Starting from 14 crystals of three elements, candidates were calculated one by one with LDA in Quantum ESPRESSO to find one with a minimum direct gap of 1.61 eV, within 0.10 eV. All crystal structures came from an earlier relaxation with PBE+D3(BJ). The mean atomic mass of every candidate was already known and is listed below.

| candidate | mean atomic mass (u) |
|---|---|
| ZnSnO2 (P4mm) | 54 |
| MgCdS10 (C2/m) | 38 |
| W3MoS8 (P-6m2) | 75 |
| W4Te3Se5 (P3m1) | 126 |
| BiBrO (P4/nmm) | 102 |
| MgI2O6 (P3) | 42 |
| CdPtF6 (R-3m) | 53 |
| HfTiF8 (P2) | 38 |
| ZrHf2S6 (P-3m1) | 71 |
| ScNbCl8 (P2) | 42 |
| W3MoSe8 (P-6m2) | 107 |
| TaVSe5 (Pm) | 90 |
| WMoS4 (Pm) | 68 |
| LiAuI4 (P2_1/c) | 119 |

Candidates were chosen using a trend seen in earlier results for crystals of three elements, where a higher mean atomic mass mostly came with a smaller minimum direct gap. The search began with ZnSnO2, whose minimum direct gap came out as 1.79 eV. The value exceeded the target, so the search moved to a higher mean atomic mass, taking ZrHf2S6 (71 u). It gave 1.36 eV. A straight line through the last two results put the target at a mean atomic mass of about 61 u. Of the crystals left, WMoS4 came nearest (68 u), and it gave 1.56 eV. This was the crystal that had been looked for, and the search ended after three runs.